For Nb3P (I-42m), a mean nearest-neighbour distance of 2.5235 Å is wanted, with a tolerance of 0.0030 Å. The pressure is changed from run to run, and the mean nearest-neighbour distance is calculated each time with PBEsol in Quantum ESPRESSO 7.5. The choice of settings is limited, since a run can be set up only at 0, 5, 10 and 20 GPa.

A value of 2.5403 Å is found in the first run, which is made at 5 GPa. The result obtained so far is too high. This can be corrected by using the fact that pressure usually brings the atoms closer together. On that basis 20 GPa is chosen, giving 2.4980 Å. From the last two runs, a straight line gives about 11.0 GPa for the target. The closest available setting, 10 GPa, is chosen, and 2.5250 Å is found. The result is close enough to the target, 2.5235 Å, and no further runs are needed. In total, three runs were made.